The minimum direct gap of Zn2GeSnO6 (R3) as a function of biaxial strain in the (0001) plane

At which biaxial strain in the (0001) plane does the minimum direct gap of Zn2GeSnO6 (R3) reach 1.280 eV, within 0.001 eV? We answered this with calculations using PBE in VASP. The available runs are restricted to -4.5, -3, -1.5 and 0 %, and intermediate settings were not computed.

The search began at 0 %, where the value is 1.157 eV. With the first run at an extreme setting giving too low a value, there was only one way to go, and -1.5 % was run next, giving 1.236 eV. A linear estimate from the last two runs points to about -2.3 %. We used -3 %, as near to this as possible, and found 1.280 eV. The target, 1.280 eV, is thus reached within the tolerance after three runs, and the search ends.